Goal of this workflow: a volume per atom of 11.73 Å³ (within 0.01 Å³) for TaNbO4 (P2_1/c), reached by adjusting the biaxial strain in the (010) plane. Each run is an r2SCAN calculation in VASP 6.6.1. The set of settings that can be run is fixed to -1.5, -1, -0.5 and 0 %.

Running at 0 % first, we obtain 11.78 Å³. So far the value is too high, and stretching a crystal usually gives it more volume. That points to −0.5 % as the next setting, and it gives 11.73 Å³. Since the value is within the tolerance, the workflow stops at this point.